## Finding the strain along [100] under uniaxial stress at which K2Hg3Ge2S8 (C2) has a desired transverse strain

To establish the strain along [100] under uniaxial stress at which the transverse strain of K2Hg3Ge2S8 (C2) equaled 0.7 % to within 0.1 %, a series of PBEsol calculations was run in GPAW. Only the settings -3, -1.5, +1.5 and +3 % were available for the calculations.

At +1.5 %, the initial run resulted in -0.6 %.

The next step followed from the fact that a crystal that is stretched in one direction usually shrinks across it. Given that the value so far was too low, -1.5 % was evaluated and produced 0.7 %.

The result was accordingly accepted as matching the target of 0.7 %, and the search was stopped.